Among 10 crystals that contain gallium, a crystal with a volume per atom of 25.50 Å³, within 0.50 Å³, is sought. The candidates are calculated individually with PBE+D3(BJ) in GPAW 26.7.0. The table below gives the known mean atomic mass for every candidate.

| candidate | structure | mean atomic mass (u) |
|---|---|---|
| AlGaS3 | Pmn2_1 | 39 |
| GaInBiCl | P6_3mc | 107 |
| YGaSe3 | P3m1 | 79 |
| GaInCu2S4 | I-4 | 55 |
| Li4Ga4Se7S | P3m1 | 56 |
| NbGaS4 | P-6m2 | 48 |
| KGaSeS | P3m1 | 55 |
| Al5Ga3Te3Se3S2 | Pm | 64 |
| Ga8Se5S3 | Cm | 66 |
| GaIn2Te4 | P3m1 | 116 |

Among crystals that contain gallium, a higher mean atomic mass has in earlier results mostly gone together with a larger volume per atom. The search makes use of this tendency.

The first candidate is NbGaS4, with a volume per atom of 18.29 Å³.

The value lies below the target. Moving to a higher mean atomic mass, the next choice is YGaSe3 (mean atomic mass: 79 u), with the result 26.12 Å³.

The result is too high, so a crystal with a lower mean atomic mass is taken next: Al5Ga3Te3Se3S2, with a mean atomic mass of 64 u. It gives 25.81 Å³.

Since the value is sufficiently close to the target of 25.50 Å³, this is the crystal that was being looked for. The search required three runs.